Calculations with SevenNet-0 in SevenNet are made for one candidate at a time to find which of 10 crystals that contain arsenic has a maximum zone-centre phonon frequency without LO shift of 204.50 cm⁻¹ to within 5.00 cm⁻¹.

Values of mean atomic mass, available for all candidates, are given in the following table.

<table>
<tr><th>candidate</th><th>mean atomic mass (u)</th></tr>
<tr><td>Al2InAsN4 (P-42m)</td><td>37</td></tr>
<tr><td>AlGa2Sb2As (I-4m2)</td><td>81</td></tr>
<tr><td>Al2GaSb2As (P3m1)</td><td>74</td></tr>
<tr><td>In5Sb2As3 (Imm2)</td><td>104</td></tr>
<tr><td>Al5InAs6 (Pmm2)</td><td>58</td></tr>
<tr><td>Ga2In3Sb2As3 (R3m)</td><td>95</td></tr>
<tr><td>AlIn2SbAs2 (P3m1)</td><td>88</td></tr>
<tr><td>Ca2Al3As3 (P4mm)</td><td>48</td></tr>
<tr><td>Al4Sb3As (Cm)</td><td>69</td></tr>
<tr><td>Al3AuAs2Se2 (P-4m2)</td><td>73</td></tr>
</table>

For crystals that contain arsenic, earlier results link a higher mean atomic mass to a mostly lower maximum zone-centre phonon frequency without LO shift. The next candidate is chosen on that basis.

First candidate: Al2GaSb2As. Calculated maximum zone-centre phonon frequency without LO shift: 314.55 cm⁻¹.

The value exceeds the target. Next is Ga2In3Sb2As3, which has a higher mean atomic mass (95 u). Result: 200.64 cm⁻¹.

This is the crystal that was looked for, and the search ends.